**Which share of N replaced by C gives the wanted lattice parameter c for NbN (NiAs type)**

I look for the share of N replaced by C that gives NbN (NiAs type) a lattice parameter c of 5.5448 Å, within 0.0100 Å. Method: AM05, run in VASP 6.6.1. The available settings are 0, 33.3, 66.7, 83.3 and 100 %, and nothing in between.

At 83.3 % the result is 5.3400 Å. That is below the target. I cannot yet tell the direction, so I run 33.3 % as well. Result: 5.4718 Å. The last two points, joined by a straight line, put the target near 6 %. Closest available: 0 %. It gives 5.5399 Å. That is within the tolerance, so I stop here.